Sought is the strain along [001] under uniaxial stress that brings the volume per atom of TiAlRu (Amm2) to 15.347 Å³, to within 0.020 Å³, as calculated with rev-vdW-DF2 in CP2K. The setting must be one of -3, -1.5, 0, +1.5 and +3 %, as no other runs are possible.

Starting at +1.5 %, the result is 15.516 Å³.

The value so far is too high. Since stretching a crystal usually gives it more volume, the next setting is -1.5 %, which gives 15.351 Å³.

Since this lies within the tolerance of the target value, no further runs are needed.